Which of 10 films that contain gallium has a surface energy of 0.84 J/m², to within 0.06 J/m²? The surface energy is calculated for one candidate at a time, with MACE-MPA-0+D3(BJ) in MACE 0.3.16. The following table gives the mean nearest-neighbour distance for each candidate, as found in earlier calculations.

\begin{tabular}{lrrr}
\hline
candidate & crystal structure & film & mean nearest-neighbour distance (Å) \\
\hline
LaGaO3(11-20) & R-3c & 8.3 Å & 2.027 \\
GaAlP2(100) & Pmn2\_1 & 3.8 Å & 2.304 \\
ScGaO3(100) & C2/m & 19.0 Å & 1.897 \\
ScAl3Ga2N6(010) & C2/m & 4.5 Å & 1.990 \\
Ga4CdSb4S(11-20) & R3m & 4.3 Å & 2.550 \\
LiGaO2(010) & Pna2\_1 & 9.6 Å & 1.851 \\
Ga3AlN4(010) & Cm & 4.7 Å & 1.862 \\
GaInS3(11-20) & R3c & 6.4 Å & 2.321 \\
Ga4InAs2P3(11-20) & R3m & 6.0 Å & 2.380 \\
Al4GaP5(100) & I-4m2 & 7.8 Å & 2.325 \\
\hline
\end{tabular}

To guide the choice, we rely on earlier results for films that contain gallium: where the mean nearest-neighbour distance is larger, the surface energy is mostly lower. For ScAl3Ga2N6(010), the first candidate, the calculated surface energy is 2.86 J/m². Too high. A larger mean nearest-neighbour distance should help, so Ga4CdSb4S(11-20) is next, with a mean nearest-neighbour distance of 2.550 Å. It gives 0.54 J/m². To bring the value up, we pick a crystal with a smaller mean nearest-neighbour distance: Ga4InAs2P3(11-20), at 2.380 Å. This gives 0.82 J/m². The target of 0.84 J/m² is met within the tolerance, so this is the crystal we wanted.